Which of 12 crystals that contain sulfur has an elastic constant C12 of 46.76 GPa, within 1.00 GPa? To answer this, I calculated the elastic constant C12 of one candidate after another with MACE-MPA-0 in MACE 0.3.16.

Each candidate's volume per atom was already available from earlier calculations. I list them here.

```
candidate	structure	volume per atom (Å³)
ZnHg3Se2S2	P3m1	27.10
Zn3CdSe2S2	R3m	23.43
MgZnCd2S4	P3m1	23.94
ScAgSO	P3m1	18.47
CdZnS2	I-42d	22.97
Zn2SeS	P3m1	22.01
Pb5SeS4	R-3m	27.84
AlGaIn2S6	R3	20.38
TiCdSO2	P4/mmm	14.86
MgS	wurtzite	23.19
CuSiAsS	R3m	19.43
Sn3Te2S	I4/mmm	30.21
```

To choose among the candidates, I relied on earlier results for crystals that contain sulfur: in these, the elastic constant C12 is mostly lower where the volume per atom is larger.

For the first candidate, ZnHg3Se2S2, the calculation gives 36.44 GPa. Since the result falls short of the target, the next candidate has a smaller volume per atom. I took MgZnCd2S4 (23.94 Å³) and obtained 44.88 GPa. A straight line through the last two results puts the target at a volume per atom of about 23.24 Å³. Of the remaining candidates, MgS comes nearest (23.19 Å³), and it gives 46.31 GPa. MgS meets the target with 46.31 GPa, after three runs.